We look for the biaxial strain in the (001) plane at which ZnSe (zinc blende) has a band gap of 2.42 eV. A difference of 0.02 eV is allowed. The runs use PBEsol0 in PySCF. The crystal structures were relaxed beforehand with PBEsol. The available settings are 0, +1.2, +2.4 and +3.6 %. Runs at any other setting are not possible.

We begin with 0 % and obtain 2.71 eV. We started at an extreme setting. The value there is too high. This leaves settings on one side only. Next comes +1.2 %, with a result of 2.59 eV.

The linear estimate from the last two runs is about +2.9 %. The closest setting we can use is +2.4 %. There the result is 2.49 eV. We draw a straight line through the last two results. It meets the target near +3.2 %. We run at +3.6 %, the closest setting, and get 2.38 eV. No setting meets the target. The target of 2.42 eV lies between the results for +2.4 % and +3.6 %, which are neighbours. Neither result is within the tolerance. The closest is +3.6 %, with 2.38 eV. A straight line between the two results reaches 2.42 eV at about +3.2 %.

All runs described above are listed here in order.

```
strain (%)  band gap (eV)
0                    2.71
1.2                  2.59
2.4                  2.49
3.6                  2.38
```